For Ga2GeBi2Te7 (P3m1), we vary the pressure until the density matches 7.726 g/cm³ to within 0.080 g/cm³, calculated with rev-vdW-DF2 in VASP 6.6.1. No setting other than 0, 1.5, 3 and 6 GPa can be sampled.

The first run, at 6 GPa, gives 7.882 g/cm³. The value obtained so far is too high. It is known that pressure raises the density, so the search moves to 3 GPa and obtains 7.507 g/cm³. Neither 3 GPa nor 6 GPa, which are neighbours in the set of available settings, reaches the target of 7.726 g/cm³ within the tolerance, although their results lie on opposite sides of it. 6 GPa gives the closest value, 7.882 g/cm³. A linear estimate places the target at roughly 4.8 GPa.